At what share of Te replaced by S does the volume per atom of WMoTe4 (P-6m2) reach 21.94 Å³, to within 0.40 Å³? We answer this with calculations using rVV10 in VASP. We can carry out runs at 0, 25, 50, 75 and 100 % and at no other settings.

We begin at 75 % and obtain 20.36 Å³.

Too low, then. One point says nothing about direction, so we add a run at 25 % and obtain 24.44 Å³.

Drawing a straight line through the last two results, we expect the target at roughly 56 %. We run at 50 %, the closest available setting, and obtain 22.16 Å³.

This meets the tolerance, and no further runs are needed.